Search over share of Se replaced by S for a prescribed lattice parameter c in GaIn3Se4 (Pm)

Target: a lattice parameter c of 8.4598 Å (tolerance 0.0100 Å) for GaIn3Se4 (Pm), adjusted through the share of Se replaced by S. Method: PET-OMat-S+D3(BJ), UPET. Calculations are available only at 0, 25, 50, 75 and 100 %.

At 50 %, the first calculation yields 8.4276 Å. The value is too low. To determine the direction of change, a second run at 100 % was made, which gives 8.2199 Å. Since the last step increased the deviation from the target, 0 %, on the other side, was tried next. It yields 8.4940 Å. Since the results at 0 % and 50 % bracket the target, 25 % was chosen next. It gives 8.4530 Å. This is within the tolerance, and the search ends after four runs.